The question was which of 9 crystals that contain oxygen reaches a density of 9.03 g/cm³ within 0.10 g/cm³, and we answered it by calculating one candidate at a time with LDA+U in VASP 6.6.1.

The table gives the known mean atomic mass of every candidate.

| candidate | structure | mean atomic mass (u) |
|---|---|---|
| TiWO5 | I4mm | 44.5 |
| LaAlAg2O4 | C2/m | 55.7 |
| LaCo3B4O12 | R32 | 27.5 |
| TiO2 | P3_121 | 26.6 |
| LaSn2O6 | I-42m | 52.5 |
| LaAlCu2O4 | C2/m | 44.6 |
| LaAlAu2O4 | C2/m | 78.0 |
| TaZnSbO6 | F-43m | 51.6 |
| ZrO2 | I4_1/amd | 41.1 |

In earlier results for crystals that contain oxygen, the density was mostly higher where the mean atomic mass was higher. The search uses this as a guide.

1. Starting with TiWO5, we obtain 4.26 g/cm³.
2. As this falls short of the target, we moved to LaAlAu2O4, a crystal with a higher mean atomic mass (78.0 u), which gives 9.04 g/cm³.

This lies within the tolerance around the target of 9.03 g/cm³, so this crystal is the one sought, found after two runs.